Which share of Sb replaced by P gives YSb (rock salt) a density of 5.717 g/cm³, within 0.080 g/cm³? Runs with PBEsol in VASP 6.6.1 settle it. The search is limited to 0, 33.3, 66.7 and 100 %, as runs at other settings are not possible.

First run: 0 %, result 6.108 g/cm³. Starting at the extreme setting left a value that is too high. Every remaining setting lies on one side. The next run uses 33.3 % and gives 5.688 g/cm³. Close enough to the target. Search finished after two runs.